We look for the pressure that brings the density of Al3O4 (Imma) to 3.509 g/cm³, within 0.006 g/cm³, using PBE calculations in the unnamed code. We can compute the crystal only at 0, 1.5, 3 and 6 GPa.

A first calculation at 0 GPa yields 3.491 g/cm³. The current value is too low. It is known that pressure raises the density, so the search shifts to 1.5 GPa and finds 3.522 g/cm³. No setting meets the target. The neighbours 0 GPa and 1.5 GPa bracket 3.509 g/cm³, but both miss it by more than the tolerance allows. Of the two, 1.5 GPa comes closest with 3.522 g/cm³, and a straight line between them crosses the target near 0.9 GPa.